ScAlGa2N4 (P-42m): the pressure for a given minimum direct gap

Wanted is the pressure at which the minimum direct gap of ScAlGa2N4 (P-42m) comes to 4.53 eV, give or take 0.03 eV. The answer comes from calculations with mBJ in VASP 6.6.1. The structures were not relaxed with the method used here. They were relaxed with PBEsol first. Results can be obtained at 0, 4, 8, 12 and 16 GPa only.

At 0 GPa, the first calculation gives 4.12 eV. The first run used an end setting. Its result is too low. So the remaining candidates all lie on one side. The run at 8 GPa comes next. It yields 4.40 eV. Joined by a straight line, the last two runs reach the target at about 11.7 GPa. So the next run is at 12 GPa, the nearest setting available. It gives 4.53 eV. This is within the tolerance of the target. The search ends with three runs in total.